We searched for the biaxial strain in the (111) plane at which Si3Ge4Sn (P-43m) had a band gap of 0.483 eV, allowing a deviation of 0.010 eV. All runs used r2SCAN+rVV10 in VASP 6.6.1. The structures used here came from an earlier relaxation with PBEsol. We could only run calculations at -2.25, -1.5, -0.75 and 0 %, so we limited the search to these settings.

We began with a run at -1.5 %, which gave 0.354 eV. That was too low. To learn which way the value changed, we ran a second calculation at -2.25 %, which gave 0.258 eV. The last two runs defined a straight line, which met the target at about -0.49 %. We chose -0.75 % as the nearest setting, and it gave 0.431 eV. A straight line through the last two runs reached the target at about -0.30 %. The nearest setting available was 0 %, which gave 0.479 eV. The value lay within the tolerance, and the search was complete after four runs.

For reference, every run from the steps above is collected here in the order it was carried out.

```
strain (%)  band gap (eV)
-1.5                0.354
-2.25               0.258
-0.75               0.431
0                   0.479
```